For In2Ge2O7 (C2/m), we look for the biaxial strain in the (010) plane at which the volume per atom comes to 13.609 Å³, within 0.020 Å³. Each run is a calculation with PBE in VASP 6.6.1. Calculations are available only at the following settings: 0, +1.2, +2.4 and +3.6 %.

A first run at 0 % yields 13.491 Å³.
The value so far is too low. Since stretching a crystal usually gives it more volume, the next setting should lie on the side this indicates, so we try +2.4 %. It gives 13.746 Å³.
A straight line through the last two runs reaches the target at about +1.1 %. The nearest available setting is +1.2 %, which gives 13.616 Å³.
The result lies within the tolerance, so no further runs are needed.

The following table gathers every run from this section, in the order in which it was performed.

| strain (%) | volume per atom (Å³) |
|---|---|
| 0 | 13.491 |
| 2.4 | 13.746 |
| 1.2 | 13.616 |